This entry tracks a search for the pressure that brings the maximum zone-centre phonon frequency without LO shift of Rh (hcp) to 256 cm⁻¹, within 1 cm⁻¹, using PBEsol calculations in CP2K 2026.2. Calculations are available only at the following settings: 0, 1.5, 3, 4.5 and 6 GPa.

The first run, at 1.5 GPa, gives 259 cm⁻¹.

The value is above the target. With only one point the direction is not yet known, so we tried 0 GPa next and got 256 cm⁻¹.

That meets the target within the tolerance, which ends the search after two runs.